Task: find the biaxial strain in the (001) plane at which NiPd2PtGe4 (Pm) has a mean nearest-neighbour distance of 2.4591 Å (tolerance 0.0010 Å). Calculations are run with PBE in the unnamed code. Calculations can be carried out at -4.5, -3, -1.5 and 0 % and at no other settings.

At 0 %, 2.4677 Å is obtained.

Because stretching a crystal usually moves its atoms apart, and the value obtained so far is too high, the search was moved to -3 %. This run gave 2.4513 Å.

By a straight line through the two latest results, the target lies at about -1.6 %. The run at -1.5 %, nearest to it, gives 2.4593 Å.

The result lies within the tolerance of the target, so the search was ended after three runs.